# Searching among crystals that contain gallium for a set value of band gap

Among 11 crystals that contain gallium, which one has a band gap of 1.124 eV? The tolerance is 0.070 eV. Candidates are calculated one after another with WC+SOC in GPAW 26.7.0. The atomic positions and cell shapes were taken from a prior PBEsol relaxation.

The following table gives the mean atomic mass of all candidates. These values were available before the search.

| candidate | mean atomic mass (u) |
|---|---|
| Ga2AsP (P3m1) | 61.34 |
| Ga3As2N (P3m1) | 62.17 |
| GaInP2 (P3m1) | 61.62 |
| GaN (zinc blende) | 41.87 |
| Ga6As5N (P3m1) | 67.25 |
| Ga3SbAs2 (P3m1) | 80.13 |
| Ga6SbAs5 (P3m1) | 76.23 |
| AlGaAsP (R3m) | 50.65 |
| GaP (R-3m) | 50.35 |
| GaN (wurtzite) | 41.87 |
| Ga3As2P (P3m1) | 65.00 |

For crystals that contain gallium, earlier results link the mean atomic mass and the band gap. Where the mean atomic mass is higher, the band gap is mostly smaller. This guides the selection.

First, Ga3SbAs2 is calculated. The result is 0.000 eV. The result falls short of the target. So we choose Ga2AsP, whose mean atomic mass is lower at 61.34 u. Its result is 0.748 eV. From a linear estimate through the last two points, the target lies at a mean atomic mass of about 51.89 u. AlGaAsP, at 50.65 u, comes closest and returns 1.089 eV. This crystal fulfils the target of 1.124 eV. The search is complete.